**Reaching a target volume per atom in Si3Ge (P3m1) by varying the biaxial strain in the (0001) plane**

The task is to find the biaxial strain in the (0001) plane that brings the volume per atom of Si3Ge (P3m1) to 20.8 Å³, within 0.1 Å³. Each run is a PET-OMat-S calculation in UPET. Runs are available only at -3, -2, -1 and 0 %.

At 0 %, the first run yields 21.1 Å³. So far the value is too high. We know that stretching a crystal usually gives it more volume. The search therefore moves to −1 %. The result is 20.8 Å³. The target was 20.8 Å³. This result lies within the tolerance, so we stop after two runs.